The task is to find the biaxial strain in the (001) plane at which Ni2Cu5 (C2/m) has a volume per atom of 11.09 Å³, within 0.01 Å³. For this, calculations are made with PBEsol in the unnamed code. Calculations can be run only at the following settings: 0, +1.2, +2.4 and +3.6 %.

At 0 %, the first run gives 10.98 Å³. So far the result is too low. It is known that stretching a crystal usually gives it more volume. Accordingly, +2.4 % is tried next, and 11.18 Å³ is obtained. If a straight line is drawn through the last two results, the target is reached at about +1.3 %. The run is made at the nearest available setting, +1.2 %, and gives 11.09 Å³. The required accuracy has been reached, and the search is finished with three runs.